The aim is a band gap of 2.22 eV (within 0.05 eV) among 9 crystals of space group Cm that contain sulfur. PBE calculations in the unnamed plane-wave code treat one candidate at a time. Below, the candidates are listed with their known mean atomic mass.

| candidate | mean atomic mass (u) |
|---|---|
| Mg5HgSe2S4 | 50.69 |
| Zn4Cd2Te3S3 | 80.44 |
| Cd3TeSeS | 95.98 |
| Zn3CdTe2SeS | 84.35 |
| MgZn5S6 | 45.30 |
| MgZn4HgSe2S4 | 64.38 |
| Sn4TeSe2S5 | 76.72 |
| Cd10Te8SeS | 112.80 |
| Zn2Cd3Se2S3 | 72.21 |

Within crystals of space group Cm that contain sulfur, previous results link a higher mean atomic mass mostly to a smaller band gap. The next candidate is chosen with this in mind. The first candidate, MgZn4HgSe2S4, gives a band gap of 0.97 eV. A lower mean atomic mass is needed, and MgZn5S6 (45.30 u) is calculated next, returning 2.20 eV. The result matches the target of 2.22 eV, so this crystal is the one sought.